# Search over biaxial strain in the (10-10) plane for a target density in BN (wurtzite)

At which biaxial strain in the (10-10) plane does the density of BN (wurtzite) come to 3.49 g/cm³, to within 0.01 g/cm³? Calculations with r2SCAN in VASP are used to answer this. Calculations are available only at the following settings: -3.6, -2.4, -1.2 and 0 %.

The initial setting is −1.2 %, and the corresponding result is 3.56 g/cm³. So far the result is too high. It is known that stretching a crystal usually lowers its density. The search therefore moves to 0 %, which yields 3.48 g/cm³. This value meets the target of 3.49 g/cm³ within the tolerance, which concludes the search.